The aim is to find the pressure at which the maximum zone-centre phonon frequency without LO shift of ZnNi2Ge (Heusler) reaches 218.4 cm⁻¹, within 1.0 cm⁻¹. This is determined with PET-OMat-S calculations in UPET. Runs are available at 0, 1.5, 3 and 6 GPa and at no intermediate or further settings.

At 0 GPa, the first calculation gives 207.9 cm⁻¹. The first run used a setting at one end of the available range, and the result was too low. Only settings on one side are therefore left, and 3 GPa was run next. It gave 217.9 cm⁻¹. Since this is close enough to 218.4 cm⁻¹, the search is complete.